## Which of the crystals of space group Pm-3m has the wanted Debye temperature

We look for a Debye temperature of 292.30 K, within 10.00 K, among 14 crystals of space group Pm-3m. Each candidate gets its own PBEsol calculation in VASP 6.6.1.

Below are the candidates with their volume per atom, taken from earlier calculations.

| candidate | volume per atom (Å³) |
|---|---|
| Ca3AsI3 | 33.18 |
| Rb4BrF3 | 28.48 |
| NaLi3Cl4 | 17.91 |
| Rb3NaF4 | 20.40 |
| K4I3F | 39.33 |
| Sr4Se3O | 27.29 |
| MgSn3S4 | 22.39 |
| Cs3LiBr4 | 42.69 |
| CsLi3F4 | 16.57 |
| Na8Se3O | 22.76 |
| K4I3Br | 41.40 |
| La3LuS4 | 23.18 |
| Rb3NaBr4 | 37.43 |
| ZrV3C4 | 9.80 |

Among crystals of space group Pm-3m, those with a larger volume per atom mostly have a lower Debye temperature. We use this trend to choose the next candidate.

1. We start with Rb4BrF3, which gives 189.48 K.
2. This is too low. The next candidate should have a smaller volume per atom. La3LuS4, at 23.18 Å³, gives 302.76 K.
3. The result is above the target, so we pick a crystal with a larger volume per atom. This is Sr4Se3O, with 27.29 Å³. It yields 292.14 K.

This crystal meets the target. No further candidates are needed.